A crystal with a minimum direct gap of 3.19 eV, to within 0.10 eV, is to be found among 10 crystals that contain aluminium. Each candidate is calculated in turn with revTPSS in VASP. All calculations were performed on structures previously relaxed with PBEsol.

The following table gives the known mean atomic mass of each candidate.

| candidate | mean atomic mass (u) |
|---|---|
| Al3B2As5 (R3m) | 47.72 |
| ScZnAlO4 (R3m) | 28.76 |
| InAlSb2 (R3m) | 96.33 |
| AlGaIn2P4 (Cm) | 56.28 |
| LiAlO2 (P4_12_12) | 16.48 |
| CaHfAl2O6 (I-42m) | 36.85 |
| Sc3Al2N5 (C2/m) | 25.89 |
| Sc2AlBiO6 (R3) | 42.19 |
| ScAlIn2N4 (Pm) | 44.70 |
| AlGaO3 (R32) | 28.94 |

In the earlier results for crystals that contain aluminium, the minimum direct gap was mostly smaller for crystals whose mean atomic mass is higher. This trend guided the order in which candidates were examined.

The search begins with ScAlIn2N4, which gives 0.88 eV. The last value lies below the target. Moving to a lower mean atomic mass, LiAlO2 (16.48 u) is calculated, and 4.77 eV is obtained. A straight line through the last two results puts the target at a mean atomic mass of about 27.94 u. Of the remaining candidates, ScZnAlO4 comes closest (28.76 u), and it gives 3.22 eV. The target of 3.19 eV is matched within the tolerance by this crystal, and the search was closed after three runs.